The task is to find out at which biaxial strain in the (001) plane the minimum direct gap of SiGe5 (Imm2) equals 0.914 eV, within 0.020 eV, using calculations with LDA in CP2K 2026.2. The available settings are -0.75, 0, +0.75 and +1.5 %, and runs can only be done at these values.

Our first run is at 0 %. It gives 0.848 eV. That is too low, and one run alone does not tell us which way to go, so we make a second run at +0.75 %. It gives 0.697 eV.

We went the wrong way with the last step, so we switch to the other side and run at −0.75 %. This gives 0.907 eV. Good, that lies within the tolerance of the target value. The search ends here.